Goal: a longitudinal speed of sound of 5.1 km/s (tolerance 0.2 km/s) among 11 crystals that contain gallium. Method: PBE in the unnamed code, one candidate per run. Below, each candidate is shown with its mean atomic mass, known in advance.

| candidate | mean atomic mass (u) |
|---|---|
| ScAlGa2O6 (R3) | 30.7 |
| GaInS3 (R-3) | 56.1 |
| GaInAsN (I2_12_12_1) | 68.4 |
| LaSc2GaO6 (R3) | 39.5 |
| CaAl2Ga2O7 (P-1) | 28.8 |
| Al3GaIn4O12 (R3) | 40.1 |
| Ga3InS6 (R3) | 51.6 |
| Sc4GaN5 (C2/m) | 32.0 |
| Ga3InN4 (P-43m) | 47.5 |
| Sc4AlGaN6 (C2/m) | 30.0 |
| GaN (wurtzite) | 41.9 |

I guide the choice by a trend seen in earlier results for crystals that contain gallium: those with a higher mean atomic mass mostly have a lower longitudinal speed of sound.

Starting candidate: GaN, result 7.3 km/s. The result is above the target. Next came GaInS3, with a higher mean atomic mass of 56.1 u, which gave 4.9 km/s. This is the crystal the search was meant to find, and no further candidates need checking.